Calculations with PBEsol0 in PySCF are used to find the biaxial strain in the (0001) plane at which the band gap of Cd3TeSeS (P3m1) equals 1.09 eV to within 0.01 eV. All structures were first relaxed with r2SCAN and then used as input. Only -1.5, 0, +1.5 and +3 % are available as settings for the runs.

Starting at 0 %, the result is 1.16 eV. The result lies above the target. A second run at -1.5 % is made to find the direction and yields 1.09 eV. This is within tolerance of the target, and the search ends.